We wanted to find the biaxial strain in the (0001) plane at which SiC (P6_3mc) had a minimum direct gap of 3.358 eV, give or take 0.007 eV. For that we ran PBEsol in PySCF. Only the settings -2.4, -1.6, -0.8 and 0 % are admissible for the calculations.

At 0 %, the starting point, the calculation gave 3.394 eV. That first run, at the outermost setting, gave a value that was too high. Nothing lay past it, so we went the other way to -0.8 %, and the result was 3.357 eV.

That landed within the tolerance, which ended the search. Between the runs, an interpolation put exactly 3.358 eV at roughly -0.778 %.